# Crystals of space group P321 screened for minimum direct gap

Among 8 crystals of space group P321, I searched for one with a minimum direct gap of 2.916 eV, within 0.070 eV. The calculations used r2SCAN in VASP, one candidate per run. The geometries come from an earlier relaxation with PBEsol. That is not the method behind the values here.

Each candidate's mean atomic mass is already available. I list them below.

| candidate | mean atomic mass (u) |
|---|---|
| Cs3Sb2Cl9 | 68.7 |
| SiGeO4 | 27.5 |
| K3Sb2Cl9 | 48.6 |
| TiSiO4 | 23.3 |
| SnSiO4 | 35.1 |
| ZrSiO4 | 30.6 |
| Rb3Sb2Cl9 | 58.5 |
| Mg4Ta2O9 | 40.2 |

Earlier results tell us something about crystals of space group P321. When the mean atomic mass is higher, the minimum direct gap is mostly smaller. I relied on that.

The first candidate is Rb3Sb2Cl9. Its minimum direct gap comes out as 2.674 eV. This falls short. K3Sb2Cl9 has a lower mean atomic mass, 48.6 u, so I tried it next. It gives 2.900 eV. That matches the target of 2.916 eV. The search ends with this crystal, after two runs.